### The heat capacity at 300 K of BP (zinc blende) as a function of share of B replaced by Al

To pin down the share of B replaced by Al at which BP (zinc blende) had a heat capacity at 300 K of 19.22 J/(K·mol of atoms), within 0.30 J/(K·mol of atoms), a series of PET-OMAD-S runs was made in UPET. Only a fixed set of settings was available for the simulations: 0, 33.3, 66.7 and 100 %.

The first run, at 0 %, gave 15.13 J/(K·mol of atoms). Since the first run, at one end of the settings, had landed too low, the remaining candidates all lay on one side of it. The calculation at 33.3 % followed and returned 17.30 J/(K·mol of atoms).

A straight line through the last two runs reached the target at about 63 %. The nearest available setting was 66.7 %, which gave 19.32 J/(K·mol of atoms). This matched 19.22 J/(K·mol of atoms) closely enough, and the search was complete.